Choice of biaxial strain in the (11-20) plane for a set minimum optical phonon frequency of Ir (hcp)

This entry seeks the biaxial strain in the (11-20) plane at which Ir (hcp) has a minimum optical phonon frequency of 144.6 cm⁻¹. A deviation of 0.8 cm⁻¹ is accepted. The runs use MEAM in LAMMPS. The permitted settings are 0, +1.2, +2.4 and +3.6 %. Runs at other settings are not possible.

The search starts at +2.4 %. The value there is 133.5 cm⁻¹. This falls short of the target. A second setting is tried to see the trend. At +3.6 % the result is 128.1 cm⁻¹. By a linear estimate, the target lies near −0.1 %. The next run uses 0 %, which is nearest. It gives 144.3 cm⁻¹. This value counts as a match for the target of 144.6 cm⁻¹. The search ends here.